The question addressed here is what biaxial strain in the (0001) plane gives Ge3N4 (P31c) a mean nearest-neighbour distance of 1.8447 Å, within 0.0009 Å. It is answered by a sequence of PBE calculations in VASP. Calculations are available only at the following settings: -2.4, -1.6, -0.8 and 0 %.

The search begins at 0 %, where the result is 1.8504 Å. So far the result is too high. It is known that stretching a crystal usually moves its atoms apart. The search therefore moves to −1.6 %, which yields 1.8387 Å. Linear estimation from the two latest results suggests a setting of about −0.78 %. The nearest one available, −0.8 %, returns 1.8448 Å. This value meets the target of 1.8447 Å within the tolerance, which concludes the search.